### Searching crystals of space group Amm2 for a crystal with a target formation energy

Among 13 crystals of space group Amm2, I searched for one whose formation energy is -0.5418 eV/atom to within 0.1000 eV/atom. Each candidate was calculated separately with r2SCAN in the unnamed plane-wave code. From earlier calculations I already have the mean nearest-neighbour distance for every candidate, as shown in the following table.

```
candidate     mean nearest-neighbour distance (Å)
Ca2NbBiO6                                   2.001
LiY3Mg3Ag2                                  2.920
In4AsP3                                     2.568
ZrTiW2N2                                    2.048
SrCaTi2O6                                   2.016
TaWSi2Ge2                                   2.669
Th2Al5Pt                                    2.778
In8Ge2Sb4SeS                                2.691
TaNb2BiO10                                  1.887
TaWMo2N4                                    2.174
La2AlSi                                     2.897
CaTiO3                                      1.972
ZrHfTi2Si8                                  2.525
```

Earlier results for crystals of space group Amm2 link the two properties: a larger mean nearest-neighbour distance mostly means a higher formation energy. I pick the candidate accordingly.

1. My first calculation was for In4AsP3. It gave -0.3747 eV/atom.
2. Since the value exceeds the target, I took ZrHfTi2Si8, whose mean nearest-neighbour distance is smaller at 2.525 Å. The result was -0.5736 eV/atom.

With this result inside the tolerance, I have found the crystal, after two runs.